For SnO (P4/nmm), the question is which biaxial strain in the (100) plane brings the volume per atom to 16.946 Å³, within 0.030 Å³. This is answered by calculations with LDA in CP2K 2026.2. Runs are limited to -1.6, -0.8, 0, +0.8 and +1.6 %, and no intermediate settings are available.

Starting at -0.8 %, we obtain 16.514 Å³. Physically, stretching a crystal usually gives it more volume. As the value so far is too low, the next run was made with +0.8 %, which yields 16.797 Å³. The last two results define a straight line that meets the target at about +1.64 %. At +1.6 %, the nearest setting available, the value is 16.927 Å³. The result is within the tolerance of the target value, so no further runs are needed.